# Adjustment of share of Cd replaced by Zn to meet a volume per atom specification for CdP2 (I4_122)

The task is to locate the share of Cd replaced by Zn at which CdP2 (I4_122) reaches a volume per atom of 18.9 Å³, with a tolerance of 0.2 Å³. Calculations were done with PBEsol in VASP 6.6.1. Only the following settings can be checked: 0, 25, 50, 75 and 100 %.

The first run, at 0 %, gives 21.7 Å³.

Too high at the extreme setting means every candidate left lies on one side of it. The next run uses 50 % and returns 19.8 Å³.

On a linear estimate the target lies at about 74 %. Running at the nearest available setting, 75 %, yields 18.9 Å³.

That is within tolerance of the target, so the search stops here.